**Setting the density of Zr5C2N3 (R-3m): a search over biaxial strain in the (0001) plane**

Target: a density of 6.977 g/cm³ for Zr5C2N3 (R-3m), within 0.030 g/cm³. Variable: biaxial strain in the (0001) plane. Method: PBEsol in Quantum ESPRESSO 7.5. The available settings are limited to -3, -1.5, 0, +1.5 and +3 %.

The search begins at 0 %, with a result of 7.109 g/cm³.

Current result: too high. Because stretching a crystal usually lowers its density, the search moves to +1.5 %. Result: 6.966 g/cm³.

This is within tolerance. The search ends.